Screening of crystals of space group Amm2 that contain antimony for a given formation energy

Among 12 crystals of space group Amm2 that contain antimony, a crystal with a formation energy of 0.136 eV/atom, within 0.030 eV/atom, is sought. Candidates are calculated one after another with PBEsol, using VASP.

The following table lists the candidates with their previously known mean atomic mass.

| candidate | mean atomic mass (u) |
|---|---|
| In4Sb3As | 112.44 |
| MgSb2 | 89.27 |
| Y2Mn2AlSb | 72.74 |
| Ag6Au2Pb6BiSb | 163.44 |
| AlGa2InSb4 | 96.04 |
| Ga4Sb3As | 89.89 |
| TaSb2PO10 | 43.96 |
| In5Ni3Sn3Sb | 102.34 |
| Ga3SbN4 | 48.37 |
| Au4SiSnSb4 | 142.17 |
| Al4Sb3As | 68.52 |
| Ca2AlSb | 57.22 |

Earlier results show a trend for crystals of space group Amm2 that contain antimony: those with a higher mean atomic mass mostly have a higher formation energy. Candidates are chosen with this in mind. The search starts with Ga4Sb3As, for which the calculation gives -0.143 eV/atom. As the value is too low, a candidate with a higher mean atomic mass is selected, namely In4Sb3As, with 112.44 u. Its result is -0.087 eV/atom. Since the value falls short of the target, the next candidate should have a higher mean atomic mass. The calculation for Au4SiSnSb4, whose mean atomic mass is 142.17 u, gives 0.126 eV/atom. This crystal is therefore the one sought, and the search ends here.